Among 13 crystals that contain sulfur, which one has an effective electron mass of 1.16 mₑ, within 0.03 mₑ? Calculations with r2SCAN+D3(BJ) in VASP 6.6.1 check one candidate at a time. The geometries used here were relaxed with another method, r2SCAN.

The table below gives the minimum direct gap for each candidate. The values come from earlier calculations.

| candidate | structure | minimum direct gap (eV) |
|---|---|---|
| Zn5PbS6 | P3m1 | 1.306 |
| Cd4TeSe2S | Pmm2 | 0.828 |
| Ge4Se7S | C2 | 2.324 |
| Cd5Te2SeS2 | R3m | 0.435 |
| Be3HgSe2S2 | Pmm2 | 1.874 |
| CdAg2HgAs2S6 | P1 | 1.724 |
| Zn2Cd2SeS3 | R3m | 0.967 |
| InCdS2Br | C2/m | 1.887 |
| ZnAg2HgAs2S6 | P1 | 1.855 |
| LuAgSeS | I4_1md | 2.233 |
| Cd3HgSe2S2 | Pmm2 | 0.716 |
| Mg3HgSe2S2 | Pmm2 | 1.838 |
| Zn3HgSe2S2 | Pmm2 | 1.131 |

Earlier results for crystals that contain sulfur help here. In these, the effective electron mass is mostly larger when the minimum direct gap is larger.

We begin with Zn2Cd2SeS3 and get 0.15 mₑ. Below the target. The next candidate, Ge4Se7S, has a larger minimum direct gap of 2.324 eV. It gives 1.15 mₑ. So this is the crystal we wanted. It meets 1.16 mₑ.